We look for a crystal among 10 crystals of space group I-42d whose formation energy is 0.3180 eV/atom, to within 0.0300 eV/atom. Each candidate is calculated separately with SevenNet-0, using SevenNet 0.13.0. The table below lists the volume per atom of each candidate, known from earlier calculations.

| candidate | volume per atom (Å³) |
|---|---|
| GaAgSe2 | 25.8 |
| ZnGeAs2 | 23.5 |
| ZnBeSe2 | 20.4 |
| MnCdS2 | 23.9 |
| MgZnO2 | 12.4 |
| CdSiBi2 | 34.9 |
| BeGeN2 | 9.4 |
| LiGaSe2 | 24.3 |
| InAgSe2 | 29.1 |
| MgSiAs2 | 24.1 |

Among crystals of space group I-42d, a larger volume per atom mostly goes with a higher formation energy, as earlier results show. We use this to choose which candidate to calculate. We begin with BeGeN2. Result: -0.6840 eV/atom. The value falls short of the target. A candidate with a larger volume per atom is ZnBeSe2 (20.4 Å³), and its result is -0.7467 eV/atom. ZnBeSe2 does not follow the rule of thumb: its result lies further from the target. This shows that the volume per atom is not all that matters. The search continues. We are below the target and go to a larger volume per atom: the calculation for CdSiBi2, with a volume per atom of 34.9 Å³, yields 0.3096 eV/atom. This value matches the target of 0.3180 eV/atom, so the crystal is the one sought, and we stop here.